Biaxial strain in the (0001) plane as a handle on the density of Zn3SeS2 (P3m1)

Let's find, for Zn3SeS2 (P3m1), the biaxial strain in the (0001) plane at which the density is 4.84 g/cm³, allowing 0.01 g/cm³ either way. The calculations are done with LDA in GPAW 26.7.0. The runs available to us cover -1.5, 0, +1.5 and +3 %, and nothing in between.

First we try -1.5 %, which gives 4.93 g/cm³. So far the result is too high. We know that stretching a crystal usually lowers its density. That points us to +1.5 %, which comes out at 4.74 g/cm³. Put a straight line through the last two results and it crosses the target around -0.1 %. The closest setting on offer is 0 %, which gives 4.84 g/cm³. That is within the tolerance, so we stop.